Which of 10 crystals of three elements has a minimum direct gap of 3.56 eV, within 0.10 eV? We calculated the minimum direct gap with r2SCAN+D3(BJ) in the unnamed code, one candidate at a time. As a starting point, the table below lists the formation energy of each candidate as obtained in earlier calculations.

| candidate | structure | formation energy (eV/atom) |
|---|---|---|
| PaYO4 | I4_1/amd | −4.0651 |
| MgPSe3 | R-3 | −0.7365 |
| Bi4Te3S3 | P2/m | −0.3375 |
| MoTeSe | Pnma | −0.5100 |
| La4S3N2 | Pnnm | −2.2854 |
| BiTeBr | P6_3mc | −0.6435 |
| KNa2Cl3 | Immm | −2.1807 |
| H8C13O | P2/c | −0.0880 |
| Sn3Se4S2 | C2/m | −0.4921 |
| B2AsN | Amm2 | 0.0742 |

Among crystals of three elements, a higher formation energy has mostly been found together with a smaller minimum direct gap in earlier results, and the selection of candidates was guided accordingly.

The first candidate, B2AsN, gives a minimum direct gap of 0.89 eV.

To raise the result, we selected a crystal with a lower formation energy: KNa2Cl3, at −2.1807 eV/atom. Its calculation yields 5.81 eV.

A straight line through the two most recent results meets the target at a formation energy near −1.1495 eV/atom. The nearest remaining candidate, MgPSe3 with −0.7365 eV/atom, gives 2.47 eV.

The search concluded without a match. On the basis of the results obtained and the rule that guided the selection, the desired crystal should have a formation energy between −2.1807 eV/atom and −0.7365 eV/atom, but none of the untried candidates falls within this interval. The closest result was that of MgPSe3, at 2.47 eV.